# The volume per atom of AlNi (CsCl type) as a function of pressure

We searched for the pressure that brought the volume per atom of AlNi (CsCl type) to 11.404 Å³, to within 0.030 Å³, using r2SCAN calculations in VASP 6.6.1. Only a fixed set of settings was available for the simulations: 0, 2.5, 5 and 10 GPa.

Starting at 0 GPa, the calculation returned 11.717 Å³. With the current value too high, the search drew on a basic fact: pressure lowers the volume per atom. Following it, the next run was made at 2.5 GPa and gave 11.558 Å³. A straight line through the last two runs reached the target at about 4.9 GPa. The nearest available setting was 5 GPa, which gave 11.409 Å³. With that, the target of 11.404 Å³ was met, and the search stopped.

The table that follows records all the runs in the order they took place.

| pressure (GPa) | volume per atom (Å³) |
|---|---|
| 0 | 11.717 |
| 2.5 | 11.558 |
| 5 | 11.409 |